### Elemental crystals with a given density of states near the Fermi level

The search seeks, among 11 elemental crystals, one with a density of states near the Fermi level of 1.08 states/eV per atom to within 0.03 states/eV per atom, calculating each candidate in turn with PBE+D3(BJ) in CP2K 2026.2. The volume per atom of each candidate, known from earlier calculations, is listed below.

| candidate | structure | volume per atom (Å³) |
|---|---|---|
| Mg | hcp | 22.208 |
| Sn | fcc | 27.359 |
| Ca | fcc | 41.378 |
| Cs | bcc | 116.254 |
| Te | Pm-3m | 31.821 |
| Sn | diamond | 35.980 |
| Cs | fcc | 116.476 |
| Ag | fcc | 16.847 |
| Ba | bcc | 61.794 |
| Si | I4_1/amd | 14.629 |
| Mg | bcc | 22.414 |

The choice is guided by earlier results for elemental crystals, in which the density of states near the Fermi level is mostly higher where the volume per atom is larger.

Calculation begins with Te, whose density of states near the Fermi level is 0.53 states/eV per atom.

Since the value is too low, Ba follows, with its larger volume per atom of 61.794 Å³. The result is 1.07 states/eV per atom.

This crystal is therefore the one sought, and the search ends.